To find out which share of P replaced by As gives Ga2In4Sb3P3 (C2) a mean nearest-neighbour distance of 2.5198 Å, within 0.0030 Å, we carry out a series of PET-MAD-S 1.6 calculations in UPET 0.3.1. Calculations are available only at the following settings: 0, 33.3, 66.7 and 100 %.

Starting at 66.7 %, the result is 2.5519 Å. Since the result is too high and one point says nothing about the trend, we add a run at 33.3 %. It gives 2.5303 Å.

That moved in the right direction without reaching the target. A run further on, at 0 %, gives 2.5203 Å. With that, the target is met within the tolerance, and the search ends.